Selection by surface energy from films with (11-20) faces

Which of 13 films with (11-20) faces has a surface energy of 2.5 J/m², within 0.1 J/m²? Surface energy is calculated for one candidate at a time with PET-OMat-S+D3(BJ) in UPET.

The mean nearest-neighbour distance of each candidate is known from earlier calculations:

<table>
<tr><th>candidate</th><th>crystal structure</th><th>film</th><th>mean nearest-neighbour distance (Å)</th></tr>
<tr><td>GaInAs2(11-20)</td><td>R3m</td><td>8.3 Å</td><td>2.51</td></tr>
<tr><td>ZnCdSe2(11-20)</td><td>R3m</td><td>12.6 Å</td><td>2.48</td></tr>
<tr><td>Sc3AlN4(11-20)</td><td>R-3m</td><td>6.3 Å</td><td>2.01</td></tr>
<tr><td>Y3AlN4(11-20)</td><td>R-3m</td><td>6.7 Å</td><td>2.10</td></tr>
<tr><td>LaLuO3(11-20)</td><td>P3m1</td><td>5.6 Å</td><td>2.17</td></tr>
<tr><td>MgCdSe2(11-20)</td><td>P3m1</td><td>6.5 Å</td><td>2.56</td></tr>
<tr><td>MgZn4Se4S(11-20)</td><td>R3m</td><td>4.0 Å</td><td>2.37</td></tr>
<tr><td>AlAs(11-20)</td><td>wurtzite</td><td>10.0 Å</td><td>2.44</td></tr>
<tr><td>Al2GaN3(11-20)</td><td>P3m1</td><td>9.4 Å</td><td>1.86</td></tr>
<tr><td>RbGdS2(11-20)</td><td>R-3m</td><td>8.1 Å</td><td>2.81</td></tr>
<tr><td>NaSbTe2(11-20)</td><td>R-3m</td><td>4.4 Å</td><td>2.87</td></tr>
<tr><td>GaAlSb2(11-20)</td><td>R3m</td><td>6.6 Å</td><td>2.67</td></tr>
<tr><td>Al2InP3(11-20)</td><td>P3m1</td><td>8.0 Å</td><td>2.37</td></tr>
</table>

Trend used for selection, valid for films with (11-20) faces: a larger mean nearest-neighbour distance usually goes with a lower surface energy, according to earlier results.

The search starts with RbGdS2(11-20), which gives 0.8 J/m². Below target. A candidate with a smaller mean nearest-neighbour distance is taken: LaLuO3(11-20), mean nearest-neighbour distance = 2.17 Å, giving 1.4 J/m². The result falls short of the target. The next choice, Al2GaN3(11-20), has a smaller mean nearest-neighbour distance of 1.86 Å and gives 2.5 J/m². This crystal fits the search, which ends after three runs.